There are 13 crystals that contain indium to choose from. We want one with a transverse speed of sound of 1.41 km/s, give or take 0.07 km/s. Each candidate is calculated in turn with PBEsol in the unnamed code.

Past calculations have worked out the mean nearest-neighbour distance for each of these crystals. The table below collects them.

```
candidate   structure  mean nearest-neighbour distance (Å)
AlGaIn2As4         Cm                                2.496
GaIn5SbP5        P3m1                                2.526
Sc2AlIn3N6         Cm                                2.016
Sc2AlIn2N5         Cm                                2.171
GaIn2As2N       I-4m2                                2.337
In3NiPd          P3m1                                2.678
CaGaInTe4         I-4                                2.732
In2Au2Sn        P-3m1                                2.815
Y2InCu3O6        C2/m                                1.914
In2CoCu       Heusler                                2.710
InAu2Pd        P4/mmm                                2.863
AlInAs2           R3m                                2.498
AlGaInAs3      P6_3mc                                2.483
```

Earlier results give a useful hint, at least for crystals that contain indium. The mean nearest-neighbour distances and transverse speeds of sound mostly move in opposite directions. So a candidate with a larger mean nearest-neighbour distance likely has a lower transverse speed of sound.

The search begins with AlGaInAs3. The calculation gives 2.61 km/s. The result is above the target. We turn to a crystal with a larger mean nearest-neighbour distance: InAu2Pd, at 2.863 Å. Its result is 1.42 km/s. So the search has found its crystal. It took two runs.